## Locating the pressure at which AlCuO2 (R-3m) attains a given mean nearest-neighbour distance

Calculations with PET-OMat-S+D3(BJ) in UPET are used to locate the pressure at which the mean nearest-neighbour distance of AlCuO2 (R-3m) reaches 1.847 Å to within 0.002 Å. Runs are limited to 0, 4, 8, 12 and 16 GPa, and no intermediate settings are available.

The first run, at 0 GPa, gives 1.879 Å.
So far the value is too high. It is known that pressure usually brings the atoms closer together. The search therefore moves to 4 GPa, which gives 1.868 Å.
The last two results define a straight line that meets the target at about 11.6 GPa. At 12 GPa, the nearest setting available, the value is 1.846 Å.
With this, the target of 1.847 Å is met within the tolerance, and the search stops here.